This search runs through 8 crystals that contain potassium one at a time, calculating the formation energy with AM05 in SIESTA 5.4.2, until one gives -0.478 eV/atom within 0.070 eV/atom. Each candidate has a mean nearest-neighbour distance from earlier calculations. These are listed below.

| candidate | structure | mean nearest-neighbour distance (Å) |
|---|---|---|
| KCaIBr2 | Pmma | 2.978 |
| Cs3KAu4 | Im-3m | 3.601 |
| K2PNO6 | Pm | 1.646 |
| KLaBrN | R3m | 2.791 |
| CsK2Sb | Heusler | 3.739 |
| K6SeC | R-3m | 3.047 |
| KCaZrTaO6 | F-43m | 2.161 |
| KCdI2Br | P4/mmm | 3.094 |

The search is guided by earlier results for crystals that contain potassium, in which a larger mean nearest-neighbour distance mostly came with a higher formation energy.

1. The calculation for KCaZrTaO6 comes first and yields -3.088 eV/atom.
2. This is too low, so the next candidate has a larger mean nearest-neighbour distance: CsK2Sb, with 3.739 Å. It gives -0.507 eV/atom.

CsK2Sb meets the target of -0.478 eV/atom with -0.507 eV/atom, after two runs.